### Which of the crystals that contain antimony comes closest to the target estimated Vickers hardness

Our aim was to identify, among 12 crystals that contain antimony, a crystal with an estimated Vickers hardness of 3.24 GPa to within 0.06 GPa. Each candidate's estimated Vickers hardness was calculated in turn with SevenNet-0+D3(BJ) in SevenNet. As a starting point, the formation energy of each candidate, obtained in earlier calculations, is given in the table below.

| candidate | structure | formation energy (eV/atom) |
|---|---|---|
| Al2SbAs | Pmm2 | -0.2532 |
| Al5Sb4As | Imm2 | -0.1567 |
| In5Sb4As | Imm2 | -0.0574 |
| AlGaSbAs | P3m1 | -0.2153 |
| Ga2In3Sb5 | C2 | -0.0521 |
| AlGa2InSbAs3 | R3m | -0.2240 |
| AlIn6Sb7 | R3 | -0.0425 |
| Al4GaSb2P3 | R3m | -0.3046 |
| Ga4SbAsP2 | Pmm2 | -0.2840 |
| Al2SbAs | P-4m2 | -0.2511 |
| AlGa3In2Sb6 | P3m1 | -0.0614 |
| AlGa2InSbAs3 | P3m1 | -0.2197 |

The selection was guided by the trend seen earlier for crystals that contain antimony, in which a higher formation energy mostly comes with a lower estimated Vickers hardness.

The search opened with Al4GaSb2P3, which gave 3.35 GPa. With the value above the target, we moved to Ga4SbAsP2, whose formation energy of -0.2840 eV/atom is higher, and found 3.85 GPa. The calculation for Ga4SbAsP2 did not follow the rule of thumb and led away from the target, so the formation energy cannot be the whole story. We pressed on with the remaining candidates. Since the value lay above the target, the next candidate was AlGaSbAs, which has a higher formation energy of -0.2153 eV/atom, and its calculation returned 2.95 GPa. Drawing a straight line through the two most recent results points to a formation energy of roughly -0.2374 eV/atom. Among the candidates left, AlGa2InSbAs3 (R3m) lies closest, at -0.2240 eV/atom, and its calculation returned 2.78 GPa. Contrary to the trend we had relied on, AlGa2InSbAs3 (R3m) moved the result away from the target, which tells us that more than the formation energy is at work. We went on with the search. As that fell short of the target, Al2SbAs (Pmm2) followed, a crystal with a lower formation energy (-0.2532 eV/atom), and it gave 3.27 GPa. The search therefore stopped with this crystal as the one being looked for.